The question is which share of V replaced by Cr gives V3Si (Pm-3n) a lattice parameter a of 4.674 Å, allowing a deviation of 0.010 Å. I answer it with SevenNet, at the SevenNet-0 level. Only the settings 0, 16.7, 50, 83.3 and 100 % are open to calculation.

At 50 % the result is 4.601 Å. Too low. To find the direction I need a second point, and at 100 % I obtain 4.518 Å. Drawing a straight line through the two latest results, I expect the target at roughly 6 %. The nearest setting I can use is 0 %. It gives 4.708 Å. From the last two runs, a straight line points to about 18 %. At 16.7 %, the nearest available setting, the result is 4.673 Å. This is within the tolerance, so I stop here.